Using VASP 6.6.1 at the PBE level, we searched for the biaxial strain in the (001) plane giving FePt (P4/mmm) a Fermi velocity of 4.8 ×10⁵ m/s, within 0.1 ×10⁵ m/s. Only -1.6, -0.8, 0, +0.8 and +1.6 % can be used as settings for the runs.

A first calculation at 0 % yields 5.0 ×10⁵ m/s.

The value lies above the target, so a second point at -0.8 % was calculated to fix the direction. It gives 5.1 ×10⁵ m/s.

Linearly, the target should lie near +1.60 %. The closest setting available is +1.6 %, and it gives 4.6 ×10⁵ m/s.

Drawing a straight line through the last two results suggests about +0.64 %. The nearest setting we can use is +0.8 %, giving 4.8 ×10⁵ m/s.

Close enough to 4.8 ×10⁵ m/s, so the search is complete.